### Tuning the volume per atom of AlGaIn4N6 (Cm) by strain along [100] under uniaxial stress

This brief looks for the strain along [100] under uniaxial stress at which AlGaIn4N6 (Cm) has a volume per atom of 13.72 Å³, to within 0.01 Å³. The calculations use PET-MAD-S 1.6 and are run with UPET. For reference, the available settings are -3.6, -2.4, -1.2 and 0 %, and no others.

The first run, at -3.6 %, gives 13.58 Å³. It is known that stretching a crystal usually gives it more volume. With the current value too low, the next setting to try is -2.4 %, which yields 13.65 Å³. A straight line through the last two runs reaches the target at about -1.2 %. The nearest available setting is -1.2 %, which gives 13.72 Å³. That is close enough to the target of 13.72 Å³, and the search stops here.

For reference, the runs above are collected below in the order they were made.

```
strain (%)	volume per atom (Å³)
-3.6	13.58
-2.4	13.65
-1.2	13.72
```